Among 12 crystals that contain oxygen, one with a minimum direct gap of 6.569 eV, within 0.200 eV, is sought. Calculations with HSE06 in the unnamed plane-wave code are run one candidate at a time. These calculations start from structures relaxed with a different method, PBEsol.

All candidates have a known mean atomic mass. The table gives these values.

<table>
<tr><th>candidate</th><th>structure</th><th>mean atomic mass (u)</th></tr>
<tr><td>SnSiO4</td><td>F-43m</td><td>35.1</td></tr>
<tr><td>WMoO6</td><td>Pmma</td><td>47.0</td></tr>
<tr><td>SnO2</td><td>P6_222</td><td>50.2</td></tr>
<tr><td>Ba3Sc2O6</td><td>I4/mmm</td><td>54.4</td></tr>
<tr><td>TaPb2BiO6</td><td>Pmm2</td><td>90.0</td></tr>
<tr><td>NaInRe2O8</td><td>I-4</td><td>53.2</td></tr>
<tr><td>Si3SnO8</td><td>R3m</td><td>27.6</td></tr>
<tr><td>NbInO4</td><td>P-4m2</td><td>45.3</td></tr>
<tr><td>In2O3</td><td>Pnma</td><td>55.5</td></tr>
<tr><td>LaScO3</td><td>Pnma</td><td>46.4</td></tr>
<tr><td>MgTiO3</td><td>C2/m</td><td>24.0</td></tr>
<tr><td>MgSiO3</td><td>P2_1/c</td><td>20.1</td></tr>
</table>

We choose candidates using a trend in earlier results for crystals that contain oxygen. In these, the minimum direct gap is mostly smaller when the mean atomic mass is higher. The first candidate is Si3SnO8. Its minimum direct gap comes out at 5.056 eV. Since the value is too low, we move to a lower mean atomic mass. The candidate is MgSiO3 (20.1 u), which gives 6.620 eV. The result is close enough to the target of 6.569 eV. This crystal is the answer, found after two runs.